Screening of crystals that contain barium for a chosen value of the volume per atom

Which of 10 crystals that contain barium reaches a volume per atom of 14.853 Å³ within 0.500 Å³? I address this with SevenNet-l3i5+D3(BJ) calculations in SevenNet, one candidate after another. I use the known mean atomic mass of the candidates, given below, to guide the search.

| candidate | structure | mean atomic mass (u) |
|---|---|---|
| BaTiO3 | cubic perovskite | 46.64 |
| BaZrPb2O7 | Imma | 68.63 |
| Ba2HfO4 | I4/mmm | 73.88 |
| BaZrHfPbO6 | Pmmm | 71.02 |
| Ba2Hf7Se16 | R-3 | 111.51 |
| BaCaSn2O6 | P4/mmm | 51.08 |
| Ba2Ge | Pnma | 115.76 |
| BaZrSi2O7 | Imma | 36.07 |
| BaZrGe2O7 | Imma | 44.16 |
| BaZrSn2O7 | Imma | 52.54 |

Earlier results for crystals that contain barium show that those with a higher mean atomic mass mostly have a larger volume per atom. I use this trend to guide the choice of the next candidate.

1. I begin with BaTiO3 and find a volume per atom of 12.878 Å³.
2. The result falls short of the target. I therefore choose BaZrSn2O7, whose mean atomic mass is higher at 52.54 u, and obtain 13.684 Å³.
3. A straight line through the last two results puts the target at a mean atomic mass of about 61.10 u. Of the remaining candidates, BaZrPb2O7 (68.63 u) comes closest and gives 14.786 Å³.

This crystal is the one sought, as its value is close enough to 14.853 Å³ to meet the tolerance.